At which pressure does the lattice parameter c of SiGeO4 (Fmmm) come to 13.3413 Å, within a tolerance of 0.0300 Å? Calculations with PBE, carried out in CP2K, are used to answer this. Runs were possible at 0, 3, 6 and 12 GPa only, and the discussion below is confined to these settings.

At 0 GPa, the initial calculation yields a value of 13.5219 Å. At 3 GPa, the calculation gives 13.3610 Å. This setting was selected because the preceding value was too high and because pressure usually shortens the lattice parameters. The deviation from the target is within the tolerance. The search is accordingly complete after two runs.